**Searching crystals of space group Fm-3m for a wanted effective electron mass**

The goal is to find, among 12 crystals of space group Fm-3m, one with an effective electron mass of 0.504 mₑ to within 0.010 mₑ. We compute the effective electron mass candidate by candidate, using PBEsol in GPAW 26.7.0. From earlier calculations we already know the band gap of each candidate:

```json
[
  {"candidate": "Tl2SnF6", "band gap (eV)": 4.3},
  {"candidate": "Rb2AgSbCl6", "band gap (eV)": 1.1},
  {"candidate": "Cs2SnCl6", "band gap (eV)": 2.6},
  {"candidate": "K2SnCl6", "band gap (eV)": 2.3},
  {"candidate": "CaTi2SnO6", "band gap (eV)": 1.4},
  {"candidate": "YTaGe2O6", "band gap (eV)": 1.3},
  {"candidate": "Mg2NbAlO6", "band gap (eV)": 1.7},
  {"candidate": "Rb2SnCl6", "band gap (eV)": 2.4},
  {"candidate": "Rb2AgBiCl6", "band gap (eV)": 1.5},
  {"candidate": "BaTi2SnO6", "band gap (eV)": 1.4},
  {"candidate": "Na2NbBiO6", "band gap (eV)": 1.0},
  {"candidate": "Cs2SnF6", "band gap (eV)": 5.8}
]
```

So for crystals of space group Fm-3m, earlier results say the band gap and the effective electron mass mostly rise together. A larger band gap tends to mean a larger effective electron mass, and we pick on that basis. First up is Mg2NbAlO6, at 0.315 mₑ. Below the target. Next is Tl2SnF6, whose band gap is larger at 4.3 eV, giving 0.623 mₑ. That is too high, so a crystal with a smaller band gap comes next: Cs2SnCl6, with a band gap of 2.6 eV. It gives 0.544 mₑ. The result exceeds the target, and the search turns to a smaller band gap. The choice is K2SnCl6, at 2.3 eV, which yields 0.437 mₑ. Drawing a straight line through these two points, the target falls near a band gap of 2.5 eV. Closest among the remaining crystals is Rb2SnCl6 (2.4 eV), which gives 0.472 mₑ. So this is where the search ends up after five runs. From the results so far and the rule we used to steer it, the crystal we want should have a band gap between 2.4 eV and 2.6 eV, with 0.504 mₑ as the goal. None of the candidates we haven't tried yet falls inside that range. The closest result was for Rb2SnCl6, at 0.472 mₑ.